Finding a target mean nearest-neighbour distance among crystals that contain hafnium

Among 10 crystals that contain hafnium, we looked for one with a mean nearest-neighbour distance of 2.2383 Å, within 0.0100 Å. The mean nearest-neighbour distance was calculated with PBE+D3(BJ) in VASP 6.6.1, candidate by candidate. The mean atomic mass was already known for every candidate. It is listed below.

```
candidate   structure  mean atomic mass (u)
ZrHfTaNbS8         Pm                  66.7
ZrHf3Se7S          Cm                 101.0
HfSnS4           P2/m                  70.9
ZrHfAs2Br2       P2/m                  96.6
HfTaW2Se8       P-6m2                 113.2
HfTaSn2S8        P2/m                  71.1
HfSnP2Cl2          Pm                  71.7
HfTiBr2N2      P2_1/m                  69.0
HfBrN            R-3m                  90.8
HfSnTeSe3        P3m1                 110.3
```

For crystals that contain hafnium, earlier data linked mean atomic mass and mean nearest-neighbour distance. A higher mean atomic mass mostly came with a larger mean nearest-neighbour distance. That guided which candidate we tried.

1. A first calculation on HfBrN gave a mean nearest-neighbour distance of 2.3700 Å.
2. Too high. The next candidate needed a lower mean atomic mass. HfSnP2Cl2 had 71.7 u and gave 2.4322 Å.
3. The result for HfSnP2Cl2 moved away from the target. This went against the rule of thumb. So mean atomic mass was not all that counted. The search went on. To lower the result, HfTiBr2N2 is chosen, whose mean atomic mass is lower (69.0 u). Its value is 2.2360 Å.

This crystal met the target of 2.2383 Å. The search ended.